### Finding the pressure that gives HgPbTeSe (R3m) the wanted density

Question: which pressure brings the density of HgPbTeSe (R3m) to 9.05 g/cm³, within 0.03 g/cm³? We use r2SCAN calculations in VASP to find out. Pick the setting from this list: 0, 0.5, 1 and 1.5 GPa. Other values cannot be run.

First we calculate at 0 GPa. This gives 8.45 g/cm³. With 1 GPa we get 8.95 g/cm³. We chose this setting because the last value was too low and pressure raises the density.

We keep going in the same direction. At 1.5 GPa we get 9.05 g/cm³. This lies within the tolerance. The search took three runs.

The next table shows every run described above, in order.

```
pressure (GPa)  density (g/cm³)
0                          8.45
1                          8.95
1.5                        9.05
```